A crystal with a chosen effective electron mass among crystals that contain sodium

The task is to find which of 12 crystals that contain sodium has an effective electron mass of 0.770 mₑ, to within 0.030 mₑ. We work through the candidates one by one. The calculations use PBEsol in GPAW 26.7.0.

Below is the band gap of each candidate. These numbers are from earlier calculations.

```
candidate    structure  band gap (eV)
NaZnHBr2          Pmmm           1.51
Na5AgTe3         P-62m           0.67
Na2Li2SeS          R3m           2.59
Na2InCl3         P-3m1           2.62
Na3AsSe3         P2_13           1.97
K5NaSb2           P3m1           0.37
NaLaHf2O6         Amm2           3.66
KNa3H4S4            P1           2.99
Na2Ga2Te3Se       Fmm2           0.38
NaLiGa2Se4      C222_1           1.92
KNaTe           P4/nmm           1.99
NaBiS2           P-6m2           1.42
```

Among crystals that contain sodium, a larger band gap mostly goes with a larger effective electron mass. This is known from earlier results. It guided my choice.

Our first candidate is KNaTe, with a calculated effective electron mass of 0.218 mₑ.

This is too low. So we pick a crystal with a larger band gap: NaLaHf2O6, with 3.66 eV. It gives 0.751 mₑ.

The value is close enough to 0.770 mₑ. This crystal is the answer.